Finding the share of Sn replaced by Hf that gives SnSe2 (single layer) the wanted mean nearest-neighbour distance

Calculations with PET-OMAD-S+D3(BJ) in UPET were used to determine the share of Sn replaced by Hf for which SnSe2 (single layer) reaches a mean nearest-neighbour distance of 2.6724 Å, within 0.0020 Å. The available runs are restricted to 0, 25, 50, 75 and 100 %, and intermediate settings were not computed.

A first calculation at 100 % yields 2.6483 Å.

With the first run at an extreme setting giving too low a value, there was only one way to go, and 50 % was run next, giving 2.6619 Å.

By a linear estimate from the last two results the target lies near 11 %, so the next run was at 0 %, the closest available, giving 2.6977 Å.

From a straight line through the two latest points, the target should lie at about 35 %. The closest setting, 25 %, gives 2.6724 Å.

This is within the tolerance, which ends the search after four runs.